Finding the biaxial strain in the (001) plane for a target mean nearest-neighbour distance in Si2Ge (C2/m)

Calculations with Tersoff in LAMMPS 22 Jul 2025 are used to find a suitable biaxial strain in the (001) plane for Si2Ge (C2/m). The target is a mean nearest-neighbour distance of 2.382 Å. The tolerance is 0.003 Å. The available settings are limited to -3, -1.5, 0, +1.5 and +3 %.

At -1.5 %, the first run gives 2.350 Å. The current value is too low. It is known that stretching a crystal usually moves its atoms apart. The search therefore moves to +1.5 %, which gives 2.381 Å. The target of 2.382 Å is reached within the tolerance. The search stops after two runs.